# Target effective electron mass within a set of crystals of four elements

This section searches 11 crystals of four elements for one with an effective electron mass of 0.65 mₑ within 0.03 mₑ. Each candidate's effective electron mass is calculated in turn with PBE+D3(BJ), using GPAW 26.7.0.

The candidates and their minimum direct gap, as obtained in earlier calculations, are tabulated below.

```json
[
  {"candidate": "Ga6In2Se5S3", "structure": "P3m1", "minimum direct gap (eV)": 0.78},
  {"candidate": "CdHgI2Br2", "structure": "P-4m2", "minimum direct gap (eV)": 1.27},
  {"candidate": "ZrSnN2Cl2", "structure": "C2/m", "minimum direct gap (eV)": 1.63},
  {"candidate": "Al2CdSiO6", "structure": "P-3m1", "minimum direct gap (eV)": 0.44},
  {"candidate": "WMoTe2Se2", "structure": "Pm", "minimum direct gap (eV)": 1.11},
  {"candidate": "NbReMo2S8", "structure": "Pm", "minimum direct gap (eV)": 0.92},
  {"candidate": "ZrV2H2O6", "structure": "P-3m1", "minimum direct gap (eV)": 2.77},
  {"candidate": "ZrSb2H2O6", "structure": "P-3m1", "minimum direct gap (eV)": 3.25},
  {"candidate": "ZrTi3N4Cl4", "structure": "Cmm2", "minimum direct gap (eV)": 0.83},
  {"candidate": "ZrHfN2Cl2", "structure": "C2/m", "minimum direct gap (eV)": 2.32},
  {"candidate": "Hg2PbSeS2", "structure": "I-4m2", "minimum direct gap (eV)": 0.56}
]
```

Among crystals of four elements, a larger minimum direct gap has mostly gone with a larger effective electron mass in earlier results. This trend is used to choose which candidate to try.

The first candidate is ZrHfN2Cl2, whose effective electron mass comes out at 0.91 mₑ. This is too high, so a crystal with a smaller minimum direct gap comes next: ZrSnN2Cl2, whose minimum direct gap is 1.63 eV. It gives 0.67 mₑ. The answer is ZrSnN2Cl2, with 0.67 mₑ, found after two runs.